A search among crystals that contain tantalum for a given effective hole mass

This search looks among 10 crystals that contain tantalum for one with an effective hole mass of 0.45 mₑ, within 0.06 mₑ. Candidates are calculated one by one with PBEsol in the unnamed code.

Earlier calculations report the minimum direct gap for all candidates. The values are collected in the following table.

```
candidate	structure	minimum direct gap (eV)
Ta3VS10	Pm	0.811
Ta2O5	Cmmm	2.778
ScTa3O9	Pnma	2.720
Ta2ZnCdO7	Imma	2.095
ScTaO4	Cmmm	2.608
Li2TaNbO6	P4/m	2.366
LaTaPb2O6	I4/m	1.814
TaPb2BiO6	I4/m	1.796
NaLiTaNbO6	R3	3.220
LiTaO2	P6_3/mmc	1.924
```

We choose candidates using a trend in earlier results for crystals that contain tantalum. In these, the effective hole mass is mostly larger when the minimum direct gap is larger. The first candidate is Li2TaNbO6. Its effective hole mass comes out at 1.73 mₑ. This is too high, so the next candidate has a smaller minimum direct gap: TaPb2BiO6, with 1.796 eV. It gives 0.45 mₑ. The result is close enough to the target of 0.45 mₑ. This crystal is the answer, found after two runs.